This search goes through 16 crystals that contain aluminium to find a minimum direct gap of 1.790 eV within 0.100 eV. The calculations use PBEsol in the unnamed plane-wave code, one candidate at a time.

The formation energy of each candidate is known from earlier calculations. The values are listed below.

```
candidate      structure  formation energy (eV/atom)
Y2ScAlN4              Cm                       −1.59
NaMgAlO3            C2/c                       −2.32
YAlCO             P6_3mc                       −1.69
AlBiS3               R3c                       −0.70
Al2CuAgTe4         I-42m                       −0.28
Sc4AlGaIn4N10         Pm                       −0.84
AlGaIn3P5             Cm                       −0.31
ScAlInAs3           Imm2                       −0.44
AlGa2Sb2As        C222_1                       −0.19
Sc3Al2GaN6          C2/m                       −1.37
Al5As4P             Imm2                       −0.46
Al2CuAgS4            I-4                       −0.80
Sc2AlIn2N5          R-3m                       −0.95
LaLuAl2O6          P-3m1                       −3.18
AlB2N3            Cmc2_1                       −1.13
Al4SbAs2P             Cm                       −0.36
```

The choice of candidates is guided by earlier results for crystals that contain aluminium. In these, the minimum direct gap is mostly smaller when the formation energy is higher. The first calculation, for Al2CuAgS4, gives 1.628 eV. Too low a result calls for a lower formation energy. The candidate Sc2AlIn2N5, at −0.95 eV/atom, gives 1.900 eV. The value lies above the target. The next choice is Sc4AlGaIn4N10, with a higher formation energy of −0.84 eV/atom. It gives 1.728 eV. This crystal is the one that was sought. Its value matches the target of 1.790 eV within the tolerance.